We looked for the pressure at which ZnCdF4 (Cmmm) has a lattice parameter b of 6.693 Å, to within 0.010 Å, using PET-MAD-S 1.6+D3(BJ) in UPET. Only the settings 0, 3, 6, 9 and 12 GPa were available for the runs.

At 3 GPa, the first calculation gave 6.887 Å. Because pressure usually shortens the lattice parameters and the last result was too high, the next setting followed directly: 9 GPa. Its run gave 6.750 Å. From a linear estimate through the last two runs, the target lay at about 11.5 GPa. We ran the nearest available setting, 12 GPa, and got 6.692 Å. With that, the target was met and the search was closed.